### What biaxial strain in the (111) plane gives RuO4 (P-43n) the volume per atom we want?

We want the biaxial strain in the (111) plane at which RuO4 (P-43n) has a volume per atom of 15.320 Å³, to within 0.040 Å³, and we find it with PET-MAD-S 1.6+D3(BJ) calculations in UPET. The possible settings are -2.4, -1.2, 0, +1.2 and +2.4 %. Runs at other values are not an option.

To begin with, a run at −2.4 % gives 14.840 Å³. The value so far is too low. Since stretching a crystal usually gives it more volume, the next setting to try is −1.2 %, which gives 15.017 Å³. A straight line through the last two runs reaches the target at about +0.9 %. The nearest available setting is +1.2 %, which gives 15.345 Å³. This meets the target of 15.320 Å³ within the tolerance, so no further runs are needed. In all, the search took three runs.